Among 15 crystals of three elements, one with a maximum zone-centre phonon frequency without LO shift of 1047 cm⁻¹, within 40 cm⁻¹, is wanted. Calculations with PET-OMAD-S in UPET treat one candidate at a time. The table below lists the mean atomic masses of the candidates, which are already known.

```
candidate,mean atomic mass (u)
GeSn4Te5 (I4),118.5
La2WS6 (R-3),72.7
Cu3Au3Bi2 (Amm2),149.9
CdSO4 (Pmn2_1),34.7
CaPb2Bi2 (P-3m1),174.5
ZrSiC2 (R3m),35.8
GaAl3As4 (P-4m2),56.3
AgIrRu2 (Pmm2),125.6
Lu2Si2O7 (C2/m),47.1
Ti4V3N7 (C2/m),31.6
MgHg2Te3 (I-4m2),134.7
LaAsO4 (I4_1/a),46.3
WSiS5 (I4mm),53.2
AgB3P3 (Pm),33.3
K4PBr (R-3m),44.5
```

Among crystals of three elements, a higher mean atomic mass has in earlier results mostly gone together with a lower maximum zone-centre phonon frequency without LO shift. The search draws on this tendency.

1. Starting with Cu3Au3Bi2, we obtain 196 cm⁻¹.
2. The value lies below the target. A lower mean atomic mass is called for, and AgB3P3, at 33.3 u, gives 1021 cm⁻¹.

This value is close enough to the target of 1047 cm⁻¹. The search among the crystals ends here.